This search asks which of 11 crystals with the wurtzite structure has an effective electron mass of 0.508 mₑ to within 0.020 mₑ. Candidates are calculated one by one with PBEsol, using VASP.

For each candidate the minimum direct gap is already known from earlier calculations:

```
candidate  minimum direct gap (eV)
AlP                           2.33
BeO                           7.47
InP                           0.64
AgCl                          1.04
CdS                           1.09
MgSe                          2.52
CuH                           1.42
AlSb                          0.96
GaN                           1.90
BP                            2.68
BN                            8.20
```

The choice is guided by a trend seen in earlier results for crystals with the wurtzite structure: a larger minimum direct gap mostly means a larger effective electron mass.

The search begins with GaN. Its calculated effective electron mass is 0.170 mₑ. This is too low, so we go to a crystal with a larger minimum direct gap: BeO, whose minimum direct gap is 7.47 eV. It gives 0.586 mₑ. Since the value is too high, we move to BP, which has a smaller minimum direct gap (2.68 eV). The result is 0.340 mₑ. We did not find the crystal we were looking for. The results and the guiding rule narrow the minimum direct gap down to the range from 2.68 eV to 7.47 eV, yet no untried candidate on our list sits inside it. Of everything computed, BeO's value of 0.586 mₑ came closest.